Our aim is to find the biaxial strain in the (001) plane at which LuAlGa2O6 (Cm) has a density of 6.143 g/cm³, within 0.030 g/cm³. To this end we carry out a series of PBE calculations in VASP. Here the choice is limited: a run can be performed at -3, -1.5, 0, +1.5 and +3 %, and at no other setting.

We begin at +3 %, where the calculation yields 5.892 g/cm³. To correct a value that is too low, we use the fact that stretching a crystal usually lowers its density. It points to +1.5 % as the next setting, for which we find 6.025 g/cm³. A straight line through the last two runs reaches the target at about +0.2 %. The nearest available setting is 0 %, which gives 6.158 g/cm³. This meets the target of 6.143 g/cm³ within the tolerance, which brings the search to an end.